## Identification of a crystal with a specified maximum zone-centre phonon frequency without LO shift among crystals of four elements

One of 13 crystals of four elements with a maximum zone-centre phonon frequency without LO shift of 711.33 cm⁻¹, within a tolerance of 20.00 cm⁻¹, is sought. The candidates are calculated in turn with SevenNet-0, using SevenNet 0.13.0. The mean atomic mass of each candidate is already known and is listed in the table below.

| candidate | structure | mean atomic mass (u) |
|---|---|---|
| CaNb2Pb3O9 | P-3m1 | 66 |
| CsLaTi2O6 | P4/mmm | 46 |
| BaZr2GeO6 | Pmm2 | 49 |
| Ag2HgSiTe4 | I-42m | 119 |
| MnFeNi3Pd3 | P-4m2 | 76 |
| GeSb2Te3S | Imm2 | 104 |
| Sr3Sc2ZrO9 | P-3m1 | 39 |
| Cd7Te4Se2S | Cm | 106 |
| TiSnPb2S6 | Pmm2 | 77 |
| NiPdSiGe | Pmc2_1 | 66 |
| Sr2ZrSnO6 | Pmm2 | 48 |
| SrCaCdPt2 | Imm2 | 126 |
| KLiBi2O6 | R3m | 56 |

Among crystals of four elements, earlier results indicate that the maximum zone-centre phonon frequency without LO shift is mostly lower where the mean atomic mass is higher. The candidates are selected with this in mind. The first candidate is BaZr2GeO6, for which a maximum zone-centre phonon frequency without LO shift of 653.92 cm⁻¹ is obtained. A crystal with a lower mean atomic mass is needed because the last value is too low. The choice falls on Sr3Sc2ZrO9 (mean atomic mass 39 u), which gives 722.04 cm⁻¹. This crystal meets the target of 711.33 cm⁻¹ within the tolerance and is thus the one that was sought. The search required two runs.